Using PET-OMAD-S in UPET 0.3.1, I searched for the biaxial strain in the (001) plane at which HgSe (zinc blende) has a density of 7.947 g/cm³, to within 0.005 g/cm³. The available runs cover 0, +1.5, +3 and +4.5 % and nothing in between.

I start at +3 % and get 7.969 g/cm³.

At this point the value was too high, and it is known that stretching a crystal usually lowers its density. Following that, I tried +4.5 %, which gave 7.947 g/cm³.

That is within the tolerance, so I ended the search here after two runs.